The question is which biaxial strain in its plane gives SnSb2Te4 (single layer) an ionisation energy of 4.556 eV, allowing a deviation of 0.030 eV. I answer it with GPAW 26.7.0, at the HSE06@PBE level. Before these calculations I relaxed the crystal structures with a different method, PBEsol. Calculations can be done at -1.5, 0, +1.5 and +3 % and at no other settings.

Beginning with 0 %, I get 4.779 eV. This lies too high, but from one point I cannot tell which way the setting should move. A second run at +1.5 % gives 5.002 eV.

The linear estimate through the last two points is −1.5 %. Taking the nearest available setting, −1.5 %, I obtain 4.549 eV. This result lies close enough to 4.556 eV, and the search ends after three runs.